The task: find the pressure at which Ga4InAs5 (R3m) has a volume per atom of 24.230 Å³, within 0.100 Å³. We calculate with PET-OMat-S in UPET 0.3.1. We restrict the search to 0, 2, 4 and 8 GPa, since these are the only settings at which a run is possible.

Our first setting is 0 GPa. It gives 24.989 Å³. The value so far is too high. Since pressure lowers the volume per atom, we move to 4 GPa, which gives 23.494 Å³. If we draw a straight line through the last two results, it hits the target near 2.0 GPa. At 2 GPa, the nearest setting, we obtain 24.172 Å³. This is within the tolerance, so the search stops here.